**Determination of the strain along [100] under uniaxial stress that yields a prescribed density in AlGa3AsP3 (Amm2)**

For AlGa3AsP3 (Amm2), the strain along [100] under uniaxial stress giving a density of 3.93 g/cm³ within 0.01 g/cm³ is searched for, using PBE as implemented in VASP. The settings considered here are restricted to -2.4, -1.2, 0, +1.2 and +2.4 %.

Starting at 0 %, the calculation gives 3.90 g/cm³. It is known that stretching a crystal usually lowers its density. With the current value too low, the calculation was therefore repeated at −2.4 %, which yielded 3.95 g/cm³. From a straight line through the two most recent results, the target is expected at about −1.4 %. The run is made at −1.2 %, the nearest available setting, and gives 3.92 g/cm³. This lies within the tolerance, and the search was concluded after three runs.